**Change in volume per atom among sulfur-doped crystals**

The aim is to identify, among 11 sulfur-doped crystals, a crystal with a change in volume per atom within 0.10 % of 1.11 %. The change in volume per atom is obtained with PBEsol in Quantum ESPRESSO 7.5 for a single candidate at a time.

For each of the candidates, the distance to the site's neighbours is already known from previous calculations and is shown below.

```
candidate,crystal structure,defect,mean distance to neighbours (Å)
RbCl,Cmmm,"S-doped, −1.2% biaxial strain in the (110) plane, cell of 32 atoms",3.380
GaN,wurtzite,"S-doped, −0.75% biaxial strain in the (0001) plane, cell of 36 atoms",2.255
CdSnSbP,R3m,"S-doped, cell of 28 atoms",2.620
Zr3NbC4,R-3m,"S-doped, cell of 32 atoms",2.466
Na3ClO,Pm-3m,"S-doped, cell of 40 atoms",3.062
PbClF,P4/nmm,"S-doped, cell of 24 atoms",3.261
TaNb5As3P3,C2,"S-doped, cell of 36 atoms",2.537
Nb2N,P-31m,"S-doped, cell of 27 atoms",2.304
AgCl,R-3m,"S-doped, +2.4% biaxial strain in the (111) plane, cell of 32 atoms",2.504
Cs2IF,P4/mbm,"S-doped, cell of 32 atoms",3.978
LiCl,Immm,"S-doped, +1.6% biaxial strain in the (110) plane, cell of 32 atoms",2.578
```

The choice follows a trend seen in earlier results for sulfur-doped crystals, in which a larger distance to the site's neighbours mostly goes with a smaller change in volume per atom.

S-doped RbCl is calculated first and gives 0.84 %. Being too low, this result points to a crystal with a smaller distance to the site's neighbours. The choice falls on S-doped Na3ClO (3.062 Å), which yields -0.17 %. For S-doped Na3ClO, the value departs from the target rather than approaching it, which shows that the distance to the site's neighbours is not all that matters. The search goes on. As the result falls short of the target, the next candidate should have a smaller distance to the site's neighbours. S-doped LiCl, with 2.578 Å, gives 1.17 %. Since this result is within the tolerance, the crystal in question is the one looked for.